Searching crystals that contain titanium for a target transverse speed of sound

This record asks which of 12 crystals that contain titanium has a transverse speed of sound of 4.785 km/s, to within 0.100 km/s. The transverse speed of sound is calculated for one candidate at a time with PET-OMat-S in UPET. Known values of mean atomic mass for all candidates:

| candidate | structure | mean atomic mass (u) |
|---|---|---|
| TiTaSi2Ge2 | F222 | 71.7 |
| Ti2AlMo | Heusler | 54.7 |
| TiSnSe2S2 | Cm | 64.8 |
| TiTa2Co9 | P4/mmm | 78.3 |
| TiTaCrN3 | P-3m1 | 53.8 |
| TiTa3N2 | P3m1 | 103.1 |
| TiIrGe2 | Pmn2_1 | 96.3 |
| TiNb3Al4Ru8 | R-3m | 77.7 |
| ZrHf2TiN4 | Cm | 69.0 |
| TiTaAl2C4 | C2/m | 41.4 |
| Ti3V2C2N3 | R3m | 31.2 |
| ZrTi2VN4 | P4/mmm | 36.7 |

For crystals that contain titanium, earlier results link a higher mean atomic mass to a lower transverse speed of sound in most cases, so candidates were chosen with this in mind. Starting with TiSnSe2S2, the calculated transverse speed of sound is 2.095 km/s. The value is below the target, so Ti3V2C2N3 is chosen for its lower mean atomic mass of 31.2 u. Its result is 5.310 km/s. Taking the last two results as points on a straight line places the target at a mean atomic mass near 36.7 u. With 36.7 u, ZrTi2VN4 is the nearest remaining candidate. It gives 4.835 km/s. That matches 4.785 km/s closely enough, so the search stops after three runs.